The question is which of 13 crystals that contain oxygen comes within 0.30 g/cm³ of a density of 3.67 g/cm³. Calculations with BLYP in VASP 6.6.1 check one candidate at a time.

The table gives the known mean atomic mass of each candidate.

```
candidate         structure  mean atomic mass (u)
ZrO2               P4_2/nmc                    41
HfO2               fluorite                    70
CdO               rock salt                    64
BPO4                    I-4                    18
LiTaO3                  R3c                    47
Al2O3                  R-3c                    20
HfO2                 rutile                    70
CdO                wurtzite                    64
MnO               rock salt                    35
BaZrO3     cubic perovskite                    55
SiO2                   Imma                    20
PbTiO3     cubic perovskite                    61
SnO2                 rutile                    50
```

Earlier results for crystals that contain oxygen show a trend: the mean atomic masses and densities mostly rise together. This trend steers the choice of the next candidate.

We start with BPO4. Its density comes out as 2.59 g/cm³. Since the value is too low, we choose Al2O3, whose mean atomic mass is higher at 20 u. Its result is 3.80 g/cm³. The value falls within the tolerance, which makes this the crystal the search looks for.